## Finding the pressure that gives Ta2Nb3N5 (R-3m) a target lattice parameter a

At which pressure does the lattice parameter a of Ta2Nb3N5 (R-3m) reach 3.0856 Å, within 0.0030 Å? We answer this with PBEsol calculations in VASP 6.6.1. Our choice is restricted to 0, 5, 10 and 20 GPa, because these are the only settings at which a run can be done.

The starting run at 0 GPa comes out at 3.0991 Å.

So far the result is too high. We know that pressure usually shortens the lattice parameters, and this tells us which side to move to. The next setting is 5 GPa, and it gives 3.0847 Å. This matches the target of 3.0856 Å within the tolerance, so the search stops after two runs.